# The mean nearest-neighbour distance of MoN (NiAs type) as a function of the biaxial strain in the (11-20) plane

To find the biaxial strain in the (11-20) plane for which the mean nearest-neighbour distance of MoN (NiAs type) equals 2.174 Å within 0.001 Å, we run a series of PBEsol calculations in VASP. Runs can be carried out at 0, +0.75, +1.5 and +2.25 % but not in between or beyond these settings.

At 0 %, the starting point, the result is 2.159 Å. It is well established that stretching a crystal usually moves its atoms apart. With the current value too low, the sensible next choice is +1.5 %, and it yields 2.174 Å. With the result inside the tolerance around the target of 2.174 Å, the search is complete.